This page tracks a search: what biaxial strain in the (001) plane brings the band gap of BaCu2O2 (I4_1/amd) to 1.214 eV, to within 0.010 eV? The calculations use TPSS in VASP. All structures come from a prior relaxation with r2SCAN. We pick the answer from 0, +1, +2 and +3 %, because those are the only settings we can run.

At 0 %, the first calculation yields 1.391 eV.

Our first run sits at an extreme setting, and its value comes out too high. Only settings on one side remain, so we try +2 % next, which gives 1.220 eV.

This lies within the tolerance, so the search stops here after two runs.